The task is to find, among 8 crystals of space group Pc that contain sulfur, a crystal whose band gap is 0.55 eV, within 0.02 eV. Each candidate is calculated in turn with PBE as implemented in VASP 6.6.1.

As a starting point, the table below gives the volume per atom of each candidate, taken from earlier calculations.

```
candidate,volume per atom (Å³)
ZrSnS4,21.599
ZrWS4,19.429
Ru2SnSeS2,18.156
HfSnS4,21.308
GaAgSeS,23.853
HfVS4,18.885
HfWS4,19.205
Zn3Cd3Te2Se2S2,27.146
```

In crystals of space group Pc that contain sulfur, as earlier results show, those with a larger volume per atom mostly also have a larger band gap. The search is directed accordingly.

A first calculation for HfVS4 yields 0.00 eV.

The value falls short of the target, so we turn to a larger volume per atom and calculate GaAgSeS (23.853 Å³), which yields 0.48 eV.

This is too low, so a crystal with a larger volume per atom comes next: Zn3Cd3Te2Se2S2, whose volume per atom is 27.146 Å³. It gives 0.64 eV.

For the wanted crystal, the guiding rule and the computed results point to a volume per atom in the range from 23.853 Å³ to 27.146 Å³. None of the candidates not yet tried lies within that range, and so the search stops after the three runs. The nearest value we obtained was 0.48 eV, for GaAgSeS.